At which strain along [110] under uniaxial stress does the uniaxial stress of Ba2ZrSnO6 (P4/mmm) reach −5.929 GPa, within 0.500 GPa? Calculations with rigid-ion Morse in LAMMPS answer this. The available settings are -2, -1, +1 and +2 %, and no other values can be run.

Starting at +2 %, we obtain 4.792 GPa. It is known that more stretching needs more tensile stress. Since the value so far is too high, this points the search toward +1 %, and that setting gives 2.529 GPa. A straight line through the last two runs reaches the target at about −2.7 %. The nearest available setting is −2 %, which gives −5.981 GPa. That result is close enough to −5.929 GPa, and the search stops after three runs.